The question is which of 8 crystals of space group Cmmm that contain cobalt reaches a density of states near the Fermi level of 0.7 states/eV per atom within 0.1 states/eV per atom. Each candidate gets its own revPBE calculation in FLEUR. I used structures relaxed with PBE as input for these calculations.

The candidates and their mean atomic masses, which are already known:

```
candidate  mean atomic mass (u)
MnFe3Co2                   56.7
Fe2CoNi                    57.3
CoNiPd2                    82.6
CoNiCu2                    61.2
Fe3Co2Pt                   80.1
Fe3Co2Pd                   65.3
CoNiPt2                   126.9
Fe3Co2Ni                   57.3
```

The choice is guided by earlier results for crystals of space group Cmmm that contain cobalt, where a higher mean atomic mass has mostly come with a higher density of states near the Fermi level.

1. The first candidate is Fe2CoNi, and its density of states near the Fermi level comes out as 0.9 states/eV per atom.
2. To bring the value down I go to a lower mean atomic mass: MnFe3Co2 at 56.7 u gives 0.7 states/eV per atom.

That matches the target of 0.7 states/eV per atom, so the search ends here after two runs.